## Finding the biaxial strain in the (0001) plane at which TiSe2 (CdI2 type) reaches a set mean nearest-neighbour distance

Calculations with PBE+D3(BJ) in VASP 6.6.1 determine at which biaxial strain in the (0001) plane the mean nearest-neighbour distance of TiSe2 (CdI2 type) reaches 2.5479 Å, to within 0.0010 Å. Calculations are available only at 0, +1, +2 and +3 %.

Starting at 0 %, the value is 2.5409 Å. The current value is too low, and stretching a crystal usually moves its atoms apart. This points to +2 % as the next setting. It gives 2.5555 Å. The linear estimate from the last two runs is about +1.0 %. The closest setting available is +1 %, which gives 2.5479 Å. This is within the tolerance, so the search ends.